How the strain along [001] under uniaxial stress changes the mean nearest-neighbour distance of Sc3GaInN5 (I4mm)

We want the mean nearest-neighbour distance of Sc3GaInN5 (I4mm) to equal 2.205 Å, within 0.001 Å. The setting we vary is the strain along [001] under uniaxial stress. Each run is a SevenNet-0 calculation in SevenNet 0.13.0. Keep in mind that only a few settings are available. They are -1, -0.5, 0, +0.5 and +1 %.

Our starting point is -0.5 %. There the calculation gives 2.200 Å.

The current value is too low. Here the physics helps, since stretching a crystal usually moves its atoms apart. The next setting is therefore +0.5 %. It gives 2.210 Å.

A linear estimate from the last two runs points to about 0.00 %. We cannot use that exact value. The closest setting is 0 %, and it gives 2.205 Å.

We have hit the target within the tolerance. The search is over.